The target is a linear thermal expansion coefficient at 300 K of 9.28 ×10⁻⁶/K, within 0.50 ×10⁻⁶/K, among 11 crystals that contain indium. We evaluate the candidates singly with PBEsol in Quantum ESPRESSO.

Earlier calculations give the shear modulus of each candidate, as the table lists.

```
candidate             shear modulus (GPa)
Sc3InN (Pm-3m)                      89.52
ScInAu2 (Heusler)                   29.23
NaInSe2 (R-3m)                      25.37
ScInSi2O7 (C2)                      67.01
ZrInN2 (P4/mmm)                     81.61
In2Pt (antifluorite)                31.01
YInCu2 (Heusler)                    43.88
InP (wurtzite)                      31.81
Na3ScIn2S6 (C2/m)                   30.67
Sc3InB (Pm-3m)                      57.37
LiIn2Ir (Heusler)                   43.70
```

The search draws on earlier results for crystals that contain indium, in which the linear thermal expansion coefficient at 300 K is mostly smaller where the shear modulus is higher.

The search starts with ScInAu2 and yields 14.94 ×10⁻⁶/K. The result exceeds the target. We therefore pick Sc3InB, whose shear modulus is higher at 57.37 GPa, and obtain 8.97 ×10⁻⁶/K. This crystal is the one the search looks for, so it ends here.